Here the search runs over 12 crystals that contain aluminium: the aim is an effective electron mass of 0.146 mₑ, within 0.010 mₑ, and each candidate is calculated on its own with TASK in VASP 6.6.1. Each structure had first been relaxed with HSE06, a separate method from that used for the calculations themselves.

The band gap of every candidate is known from earlier calculations and is listed here.

```
candidate	band gap (eV)
ZnAlAsSe (R3m)	2.89
ZnAlGaSiAs4 (I-4)	2.21
ZnAlNO (Pmc2_1)	3.35
SrAlGaSe4 (P4/nbm)	2.92
AlAuSe2 (I-42d)	1.31
YAlIn2N4 (Cmmm)	1.37
AlBN2 (R3m)	4.36
Al2CuAuSe4 (I-4)	1.72
Sr3Al2O6 (I4/mmm)	3.80
Al2CuAsSe2 (I-4m2)	1.87
YAlO3 (cubic perovskite)	4.23
Al2TeS2 (I4_1md)	3.82
```

Previous results for crystals that contain aluminium suggest a useful rule: where the band gap is larger, the effective electron mass is mostly larger too. The search makes use of this.

For ZnAlAsSe, the first crystal calculated, the effective electron mass is 0.186 mₑ. The last result is too high. Going to a smaller band gap means ZnAlGaSiAs4, with 2.21 eV, and its result is 0.350 mₑ. The result for ZnAlGaSiAs4 is further from the target than before, against the rule of thumb, which means the band gap does not tell the whole story. The search goes on regardless. To bring the value down, the next choice has a smaller band gap: YAlIn2N4, at 1.37 eV, giving 0.156 mₑ. That settles it: this is the crystal that meets the target of 0.146 mₑ.